# Setting the shear modulus of GaBP2 (R3m) by varying the share of B replaced by Al

We search for the share of B replaced by Al at which the shear modulus of GaBP2 (R3m) equals 48.35 GPa within 1.00 GPa, using PBE in the unnamed code. Runs can only be done at 0, 33.3, 66.7 and 100 %. Nothing in between is available.

The first run, at 33.3 %, gives 66.60 GPa.

The first value lies above the target. Which way to move is not yet known, so a second run follows at 100 %, with 48.92 GPa. This meets the tolerance, which ends the search after two runs.